### Tuning the mean nearest-neighbour distance of SiGe9 (I-4m2) by biaxial strain in the (001) plane

Aim: the biaxial strain in the (001) plane that brings the mean nearest-neighbour distance of SiGe9 (I-4m2) to 2.4488 Å, within 0.0030 Å. Method: PBEsol in CP2K 2026.2. The protocol allows runs at -2.4, -1.2, 0, +1.2 and +2.4 % and at no other settings.

My first calculation is at 0 %, with a result of 2.4726 Å. The last run left the value too high. Given that stretching a crystal usually moves its atoms apart, the next setting should be −2.4 %. With it I get 2.4474 Å. The result lies within the tolerance. I end the search after two runs. Interpolated between the runs, the value of exactly 2.4488 Å lies at about −2.27 %.